Which biaxial strain in the (001) plane brings the density of In2TeSe (Cm) to 5.65 g/cm³? We accept results within 0.02 g/cm³. Each run is done with VASP at the PBE+D3(BJ) level. The list of possible settings is fixed: -3.6, -2.4, -1.2 and 0 %. Runs at other settings are not possible.

Run 1 is at 0 % and gives 5.59 g/cm³.

The last result is too low. The relevant physics is that stretching a crystal usually lowers its density. -2.4 % lies on the side this suggests. Its result is 5.77 g/cm³.

A straight line through the last two runs reaches the target at about -0.8 %. The nearest available setting is -1.2 %, which gives 5.68 g/cm³.

No setting reaches the target of 5.65 g/cm³. The results for -1.2 % and 0 % lie on either side of it. Neither is within the tolerance. The closest is -1.2 %, with 5.68 g/cm³. A straight line between the two results reaches the target at about -0.8 %.